Search over biaxial strain in the (001) plane for CuBC4N4 (P-43m). Goal: energy of the first bright exciton 3.793 eV ± 0.005 eV. Each run uses G0W0+BSE in VASP. The crystal structures were relaxed beforehand with r2SCAN. Runs are available only at -2.4, -1.6, -0.8 and 0 %.

At 0 % the result is 3.807 eV. Run one sat at the edge of the available settings and came out too high. With one side left to search, −1.6 % is next. Result: 3.791 eV. The target was 3.793 eV. This result is within tolerance, and the search stops here.